The question was which of 12 crystals of space group Imm2 had a density of 2.5 g/cm³, within 0.4 g/cm³. The density was calculated with PET-MAD-S 1.6 in UPET, one candidate at a time.

Already known for all candidates was the mean atomic mass, as shown in the following table.

```
candidate,mean atomic mass (u)
AlGa2Sb2As,81
Hf2Ta2WC5,96
Al3Ga2As2P3,46
TaNbC2,74
Hf4NbC3N2,87
Si4SnC5,29
Ga3In2As3N2,69
Al5P4N,27
Si2GeSnC2,45
Ta2AsP,117
In2GeTe2S2,89
HfNbW2Mo2,138
```

The selection was guided by earlier results for crystals of space group Imm2, in which the density was mostly higher where the mean atomic mass was higher.

A first calculation, for Si4SnC5, gave a density of 4.2 g/cm³.

As the value was above the target, Al5P4N was calculated next, having a lower mean atomic mass, 27 u. It gave 2.5 g/cm³.

With this, the crystal in question had been found, and the search concluded.